The question is at which pressure the density of IrWMoO9 (P4mm) reaches 6.674 g/cm³, within 0.020 g/cm³. We answer it with PBEsol calculations in GPAW 26.7.0. Runs exist for 0, 3, 6 and 12 GPa. Those are the only settings we can pick from.

So first we try 0 GPa. That gives 6.356 g/cm³.

The value so far is too low. We know that pressure raises the density, so the next setting should lie on the side that corrects this. That points to 6 GPa, which gives 6.518 g/cm³.

A linear estimate from the last two points puts the target near 11.8 GPa. So we go to 12 GPa, the closest available setting, and get 6.667 g/cm³.

This result is within the tolerance, which ends the search.